# Tuning the lattice parameter b of Ti4CoIr7 (C2/m) by pressure

We looked for the pressure at which Ti4CoIr7 (C2/m) has a lattice parameter b of 5.071 Å, to within 0.003 Å, using PBEsol in the unnamed plane-wave code. Runs were only possible at 0, 2.5, 5 and 10 GPa.

We started at 0 GPa, which gave 5.099 Å. Because pressure usually shortens the lattice parameters and the last result was too high, the next setting followed directly: 5 GPa. Its run gave 5.069 Å. It lay within the tolerance, and the search stopped there. Exactly 5.071 Å would lie at about 4.67 GPa, interpolated between the runs.